For PbO2 (fluorite) I wanted the volume per atom at which the pressure reaches −17.8 GPa, within 2.0 GPa. I searched for it with PBE calculations in VASP. The available settings are 11.316, 11.402, 11.597, 12.598, 12.784, 13.135, 13.179, 13.193, 14.497 and 17.622 Å³. No runs are possible between or beyond these values.

My first run was at 13.179 Å³. It gave 0.2 GPa. At this point the result was too high. It is known that a smaller volume means a higher pressure, and that told me which side to search on. The next setting was 17.622 Å³, with a result of −18.5 GPa. Since this lies within the tolerance, no further runs were needed. The search took two runs in total. By interpolating between the runs, I place the exact target of −17.8 GPa at about 17.4557 Å³.